The pressure at which the lattice parameter a of ReMoN2O2 (Pc) reaches 4.9991 Å, within 0.0020 Å, is determined from PBE calculations performed with VASP 6.6.1. Runs could be performed at 0, 2, 4 and 6 GPa only.

The search is started at 0 GPa, where 5.0145 Å is obtained.

The value obtained so far was too high. Since pressure usually shortens the lattice parameters, the search was moved to 2 GPa, where 4.9982 Å was obtained.

With this value, the target of 4.9991 Å is reached within the tolerance after two runs, and the search was stopped.

An interpolated setting of about 1.89 GPa is obtained for a value of exactly 4.9991 Å.